We look for a crystal with a longitudinal speed of sound of 4.3 km/s within 0.2 km/s among 13 crystals of 5 elements. Each candidate gets its own SevenNet-0 calculation in SevenNet.

Earlier calculations give the mean nearest-neighbour distance of each candidate, as the following table lists.

| candidate | mean nearest-neighbour distance (Å) |
|---|---|
| Zn3Cd6HgTe8Se2 (C2) | 2.727 |
| MgZnSiGeO6 (R3) | 1.866 |
| ZrHfTiGeO8 (I-4) | 1.883 |
| LuScAlInO6 (R3) | 2.011 |
| BaSrCoNiO5 (Pmmm) | 2.058 |
| Al2In4SbAs4P (P1) | 2.525 |
| Mg3Si2Ge2SnN8 (P1) | 1.892 |
| ZnCd2TeSeS (Pmm2) | 2.585 |
| MnCu4HgGe2Te8 (Amm2) | 2.623 |
| ZnCd2TeSeS (Pmn2_1) | 2.574 |
| Li2Pd4BiAsO8 (P4mm) | 1.994 |
| Ba2CaNb4PbO12 (I4/mmm) | 2.218 |
| Li4TaNb2BiO12 (R3) | 1.974 |

For crystals of 5 elements, earlier results link a larger mean nearest-neighbour distance mostly to a lower longitudinal speed of sound. We pick candidates with this in mind. The search begins with MgZnSiGeO6 and obtains 7.3 km/s. The result exceeds the target. Next comes ZnCd2TeSeS (Pmn2_1), whose mean nearest-neighbour distance is larger at 2.574 Å, and it yields 3.5 km/s. A linear estimate from the last two results suggests a mean nearest-neighbour distance of roughly 2.425 Å. The closest remaining candidate is Al2In4SbAs4P (2.525 Å), which yields 4.0 km/s. Too low, so we turn to a smaller mean nearest-neighbour distance and pick Ba2CaNb4PbO12 (2.218 Å). The result is 6.2 km/s. To meet the target of 4.3 km/s, the wanted crystal should have a mean nearest-neighbour distance between 2.218 Å and 2.525 Å, as the rule and the results so far indicate. No candidate that remains untried lies there. The search ends with Al2In4SbAs4P nearest, at 4.0 km/s.